## Locating the strain along [0001] under uniaxial stress at which SrIn2P2 (P6_3/mmc) attains a given density

For SrIn2P2 (P6_3/mmc), the question is which strain along [0001] under uniaxial stress brings the density to 4.603 g/cm³, within 0.007 g/cm³. This is answered by calculations with MACE-MPA-0 in MACE 0.3.16. Runs are limited to -3, -1.5, 0, +1.5 and +3 %, and no intermediate settings are available.

Starting at 0 %, we obtain 4.679 g/cm³. So far the value is too high. It is known that stretching a crystal usually lowers its density. The search therefore moves to +3 %, which gives 4.606 g/cm³. With this, the target of 4.603 g/cm³ is met within the tolerance, and the search stops here.